**Setting the pressure for a target lattice parameter a in ZrHf2O6 (P-3m1)**

At which pressure does the lattice parameter a of ZrHf2O6 (P-3m1) reach 3.53 Å, to within 0.01 Å? Calculations with PBE in VASP answer the question. The available runs cover 0, 5, 10 and 15 GPa and nothing in between.

At 0 GPa, the first calculation yields 3.60 Å. So far the result is too high, and pressure usually shortens the lattice parameters. That points the search toward 5 GPa, where the value becomes 3.57 Å. The last two results, joined by a straight line, suggest about 11.7 GPa. At 10 GPa, the nearest setting on offer, the value is 3.55 Å. Treating the change between the last two runs as linear, we expect the target near 15.0 GPa. The run at 15 GPa, the nearest available, gives 3.53 Å. This lies close enough to the target to end the search.